At which share of P replaced by Ge does the maximum gap near the Fermi level of GaP (zinc blende) come to 1.25 eV? The tolerance is 0.04 eV. Runs are done with PBEsol in Quantum ESPRESSO. The choice is limited to 0, 6.25, 12.5 and 25 %. Runs at other settings are not possible.

The first run is at 25 %. It gives 0.69 eV. Run one was at an extreme setting. The value was below the target. Only one direction is left to search. 12.5 % was tried next. Result: 0.92 eV. The change was in the right direction. A further step to 6.25 % gives 1.27 eV. The target was 1.25 eV. This result is within the tolerance. No further runs are needed. An interpolated estimate for exactly 1.25 eV: about 6.61 %.